## Finding the biaxial strain in the (110) plane that gives KLaSn2O6 (P4/mmm) a specified minimum direct gap

The task is to find the biaxial strain in the (110) plane at which the minimum direct gap of KLaSn2O6 (P4/mmm) reaches 2.52 eV, within 0.03 eV. This is answered by calculations with r2SCAN+rVV10 in the unnamed code. The settings for which runs can be made are limited to -1, 0, +1 and +2 %. Values between or beyond these cannot be calculated.

Starting at +1 %, the calculation gives 2.74 eV.
This exceeds the target. To learn which way to go, a second run is made at -1 %, which gives 3.10 eV.
A linear estimate from the last two results places the target at about +2.2 %. The closest setting available, +2 %, gives 2.52 eV.
This lies within the tolerance of the target value, and no further runs are needed.